# Screening crystals that contain tin for a given minimum direct gap

Which of 9 crystals that contain tin has a minimum direct gap of 0.75 eV, within 0.05 eV? The minimum direct gap is calculated with LAK in VASP, one candidate at a time.

From previous calculations, the formation energies of the candidates are:

```
candidate     structure  formation energy (eV/atom)
MgSn2O5            Cmcm                       −2.24
ZrHfSn2O6        P4/mmm                       −2.63
HfTiSn2O8          C2/m                       −2.83
Cs4SnPb3Br12      Im-3m                       −1.62
CaSnB2O6            R-3                       −2.71
Sr2TiSnO6          Pmm2                       −3.02
SiSn           wurtzite                        0.20
HfGe2SnO8          Cmm2                       −2.37
HfSnO4            P-4m2                       −2.88
```

Earlier results for crystals that contain tin show that those with a higher formation energy mostly have a smaller minimum direct gap. This guides the choice of the next candidate. The first candidate is Sr2TiSnO6, with a minimum direct gap of 3.13 eV. That is above the target, so the next candidate has a higher formation energy: Cs4SnPb3Br12, at −1.62 eV/atom. It gives 1.95 eV. Above the target. Next is SiSn, with a formation energy of 0.20 eV/atom, which is higher. The calculation gives 0.74 eV. This crystal is the one that was looked for, so the search stops here.